Biaxial strain in the (001) plane and the band gap of WMoSe2S2 (Pm)

The task is to find the biaxial strain in the (001) plane at which WMoSe2S2 (Pm) has a band gap of 0.769 eV, to within 0.010 eV. Calculations with PBE+D3(BJ), run in GPAW 26.7.0, are used for this. For this question, the available settings are -1.5, 0, +1.5 and +3 % only.

At 0 %, the starting point, the result is 0.740 eV. The target is higher than this. A second run, at -1.5 %, is needed to see in which direction to proceed, and it gives 0.788 eV. No setting meets the target. The target of 0.769 eV lies between the results for -1.5 % and 0 %, which are neighbouring settings, but neither result is within the tolerance. The closest is -1.5 %, with 0.788 eV. A straight line between the two results reaches 0.769 eV at about -0.9 %.